## Finding a crystal with a set elastic constant C13 among crystals of space group I-42d

This section searches 8 crystals of space group I-42d for an elastic constant C13 of 132 GPa, within 3 GPa. Each candidate is calculated in turn with PET-OMAD-S+D3(BJ) in UPET. For each candidate, the formation energy is already known from previous calculations. The table collects these values.

| candidate | formation energy (eV/atom) |
|---|---|
| Zr2SiN4 | -1.5127 |
| GaAlSb2 | -0.0456 |
| MgGeN2 | -0.7718 |
| MgSnN2 | -0.5374 |
| Be2SeS | -0.9721 |
| Hf2SiN4 | -1.5899 |
| ZnGeSb2 | 0.0883 |
| InCuTe2 | -0.1158 |

Within crystals of space group I-42d, the elastic constant C13 is mostly lower where the formation energy is higher. This rule from earlier results directs the search.

The first candidate is GaAlSb2. Its elastic constant C13 comes out as 43 GPa. This result is too low. A crystal with a lower formation energy is therefore next. This is Zr2SiN4, with a formation energy of -1.5127 eV/atom. It gives 131 GPa. The target of 132 GPa is reached within the tolerance. This crystal is the answer, found after two runs.